## Se2C (Pa-3): pressure required for a target effective hole mass

The pressure is sought at which Se2C (Pa-3) has an effective hole mass of 0.73 mₑ, within 0.02 mₑ, using calculations with rVV10 in the unnamed code. Calculations are available only at 0, 1.5, 3 and 6 GPa.

At 0 GPa, the first run yields 1.06 mₑ. The value from the first run, made at an extreme setting, exceeds the target. With the search thus confined to one side, 1.5 GPa follows and gives 0.84 mₑ. The step moved toward the target without reaching it. Going further, to 3 GPa, gives 0.73 mₑ. With this value inside the tolerance, no further runs are needed.